The target is a mean nearest-neighbour distance of 2.12 Å, within 0.03 Å, among 9 crystals of space group Cmmm. Each candidate is calculated in turn with PBE, using GPAW 26.7.0.

Each candidate's mean atomic mass, known beforehand, is given in the following table.

```
candidate   mean atomic mass (u)
CuGe3Te4                      99
Al8CoCuPt2                    61
TaCr                         116
NbRe                         140
ZrHf                         135
ZrHfS2O2                      61
HfWO4                         71
NbVSi2                        50
Mg3ZnO4                       25
```

Within crystals of space group Cmmm, earlier results link a higher mean atomic mass to a larger mean nearest-neighbour distance in most cases, which guides the choice of candidates.

1. A first calculation, for ZrHf, yields 3.10 Å.
2. Too high a value calls for a lower mean atomic mass. The candidate NbVSi2, with 50 u, is calculated next and gives 2.51 Å.
3. Since the result exceeds the target, Mg3ZnO4 follows, its mean atomic mass being lower at 25 u. The result is 2.12 Å.

That value meets the target of 2.12 Å, so this crystal is the one looked for.